Matching a wanted band gap within crystals of space group Imm2 that contain selenium

We are looking among 11 crystals of space group Imm2 that contain selenium for one with a band gap of 2.0 eV, give or take 0.1 eV. Each candidate is calculated separately with TPSS in VASP. The crystal structures were relaxed beforehand with r2SCAN, a different method from the one used here.

This table gives the known mean atomic mass for every candidate.

| candidate | mean atomic mass (u) |
|---|---|
| Cd3SeS2 | 80.1 |
| Cd5SeS4 | 76.9 |
| Mg2CdWSe6 | 81.9 |
| MgZn2Se3 | 65.3 |
| Hg3TeSeS | 140.1 |
| Zn5Te4Se | 91.6 |
| Cd5Te4Se | 115.1 |
| Zn5SeS4 | 53.4 |
| BiSb3Te4Se2 | 124.3 |
| Hg5SeS4 | 121.0 |
| Hg5Te4Se | 159.2 |

We can use what is known for crystals of space group Imm2 that contain selenium. In earlier results, those with a higher mean atomic mass mostly had a smaller band gap, so that is how we pick.

1. For Zn5Te4Se, the first candidate, the band gap is 1.2 eV.
2. Too low. We move to a lower mean atomic mass and take Zn5SeS4, with 53.4 u, which gives 2.0 eV.

Zn5SeS4 gives 2.0 eV, close enough to 2.0 eV, and we stop after two runs.